For Be (hcp), the product of resistivity and mean free path depends on the pressure. The search seeks a product of resistivity and mean free path of 18.24 ×10⁻¹⁶ Ω m², within 0.04 ×10⁻¹⁶ Ω m². The calculations use VASP with r2SCAN+rVV10. Calculations are available only at 0, 4, 8, 12 and 16 GPa.

The first run, at 0 GPa, gives 18.82 ×10⁻¹⁶ Ω m². A result that is too high at an extreme setting leaves settings on one side only. The search therefore continued with 4 GPa. This run gave 18.64 ×10⁻¹⁶ Ω m². By a linear estimate, the target lies at about 12.9 GPa. The run is made at 12 GPa, the nearest possible setting. It yields 18.24 ×10⁻¹⁶ Ω m². The result lies within the tolerance. No further runs were needed.

The table below lists all runs described above, in the order in which they were made.

| pressure (GPa) | resistivity × mean free path (×10⁻¹⁶ Ω m²) |
|---|---|
| 0 | 18.82 |
| 4 | 18.64 |
| 12 | 18.24 |